For AlBPN (P3m1), the mean nearest-neighbour distance depends on the biaxial strain in the (0001) plane. We look for the setting that gives 1.785 Å, within 0.001 Å, using PET-OMat-S in UPET 0.3.1. Not every setting can be computed. The runs are limited to -2, -1, 0, +1 and +2 %.

Our first run is at +2 %. It yields 1.796 Å. Here the result is too high. Since stretching a crystal usually moves its atoms apart, we can tell where to look rather than guess. The next run uses +1 %, and it yields 1.789 Å. The last two runs define a straight line. It meets the target at about +0.4 %, so we take the nearest setting, 0 %. The result is 1.782 Å. We have now tried 0 % and +1 %, which sit next to each other among the settings. Their results lie on either side of 1.785 Å, but neither is close enough. The best we can report is 0 %, with 1.782 Å. A straight line between the two points meets the target at roughly +0.4 %.